Goal: find the biaxial strain in the (0001) plane at which Cd4TeS3 (P3m1) has a maximum zone-centre phonon frequency without LO shift of 367.88 cm⁻¹ (±0.80 cm⁻¹). All runs used Stillinger-Weber in LAMMPS 22 Jul 2025. Runs are only available at -3.6, -2.4, -1.2 and 0 %.

Starting at -1.2 %: 374.31 cm⁻¹. Too high. With one point the direction is unclear, so a second run at 0 % gives 368.43 cm⁻¹. That meets the target of 367.88 cm⁻¹ within the tolerance, so no further runs are needed.